Using PBE in GPAW, we will calculate the volume per atom of 9 crystals that contain calcium one by one until we find one at 23.452 Å³, allowing a deviation of 0.500 Å³. The following table shows the mean atomic mass of each candidate, known in advance.

```
candidate   structure  mean atomic mass (u)
CaGa2          P6/mmm                    60
Ca2Ag2SbAs       Pmm2                    82
CaMnO3         I4/mcm                    29
CaTiO3           Amm2                    27
Ca2CuBiO4      P4/mmm                    52
CaTaFePbO6      F-43m                    58
CaMgAgN         F-43m                    47
Ca3MgS4         Pm-3m                    34
Ca2Li2SbAs       Pmm2                    48
```

Among crystals that contain calcium, those with a higher mean atomic mass have mostly shown a larger volume per atom in earlier results. That rule guides the choice here. We begin with Ca3MgS4. Its calculated volume per atom is 22.178 Å³. That falls short, so the next candidate is CaMgAgN, with a higher mean atomic mass of 47 u. Its result is 17.690 Å³. The result for CaMgAgN moved away from the target, against the rule of thumb. So mean atomic mass is not all that counts, and the search continues. Because the result is too low, we choose CaGa2, whose mean atomic mass of 60 u is higher. Its result is 23.439 Å³. Here we have found the crystal we wanted, after three runs.